We want to find, among 12 crystals that contain niobium, a crystal with a bulk modulus of 201.67 GPa, allowing 6.00 GPa either way. The bulk modulus is calculated for one candidate after another with PET-OMAD-S in UPET.

Earlier calculations give the mean nearest-neighbour distance for every candidate, as shown in the following table.

<table>
<tr><th>candidate</th><th>structure</th><th>mean nearest-neighbour distance (Å)</th></tr>
<tr><td>ScNbSi2Te8</td><td>Cm</td><td>2.69</td></tr>
<tr><td>NbPbO3</td><td>cubic perovskite</td><td>2.19</td></tr>
<tr><td>NbW3</td><td>P2/m</td><td>2.74</td></tr>
<tr><td>TaNbMo4P6</td><td>Cm</td><td>2.45</td></tr>
<tr><td>HfTi2NbSi8</td><td>Pm</td><td>2.51</td></tr>
<tr><td>Ta2Nb2Si3Ge</td><td>Pm</td><td>2.62</td></tr>
<tr><td>Nb4As3P</td><td>Cm</td><td>2.55</td></tr>
<tr><td>Sc2TaNbN4</td><td>P-6m2</td><td>2.19</td></tr>
<tr><td>NbVSi</td><td>P3m1</td><td>2.45</td></tr>
<tr><td>HfNbN2</td><td>P-6m2</td><td>2.21</td></tr>
<tr><td>TaNbN2</td><td>P4/mmm</td><td>2.19</td></tr>
<tr><td>ZrNb2MoN4</td><td>P-3m1</td><td>2.21</td></tr>
</table>

A useful pattern from earlier results: among crystals that contain niobium, a larger mean nearest-neighbour distance mostly comes with a lower bulk modulus. We will use this as a guide. Starting with Nb4As3P, we get a bulk modulus of 161.46 GPa. We are below the target, so we go to TaNbMo4P6, whose mean nearest-neighbour distance of 2.45 Å is smaller. This gives 205.56 GPa. This lies within the tolerance, so the search ends with this crystal.